Among 13 films with (10-10) faces that contain nitrogen, we look for one whose minimum direct gap equals 1.513 eV, within 0.090 eV, calculating one candidate after another with PBEsol in VASP 6.6.1. From earlier calculations, the mean nearest-neighbour distance of every candidate is already known:

```
candidate           crystal structure                     film  mean nearest-neighbour distance (Å)
Ga3P2N(10-10)                       –   10 Å, N at the surface                               2.1275
ScAlN2(10-10)                    R-3m                    5.3 Å                               1.9022
Sc2GaN3(10-10)                  P-3m1                   10.8 Å                               2.0482
Al4As3N(10-10)                      –   14 Å, N at the surface                               2.2536
Ga5InN6(10-10)                   P31m                   14.6 Å                               1.9294
Sc5AlN6(10-10)                   P31m                    5.4 Å                               2.0123
Sc4Al2Ga3N9(10-10)                  –   8 Å, Al at the surface                               1.9595
AlN(10-10)                          –   8 Å, Al at the surface                               1.8235
ScGa2N3(10-10)                      –   8 Å, Sc at the surface                               1.9459
ScGaN2(10-10)                    R-3m                    5.4 Å                               1.9260
Sc2Al3InN6(10-10)                P31m                    9.8 Å                               1.9133
InN(10-10)                          –  12 Å, In at the surface                               2.1097
Al5GaN6(10-10)                   P31m                   14.1 Å                               1.8647
```

Earlier results for films with (10-10) faces that contain nitrogen show that those with a larger mean nearest-neighbour distance mostly have a smaller minimum direct gap. This guides the choice of the next candidate.

First, we calculate Sc5AlN6(10-10) and obtain 0.975 eV.

This is too low, so the next candidate has a smaller mean nearest-neighbour distance: Ga5InN6(10-10), at 1.9294 Å. It gives 1.459 eV.

That identifies the crystal in question, which ends the search after two runs.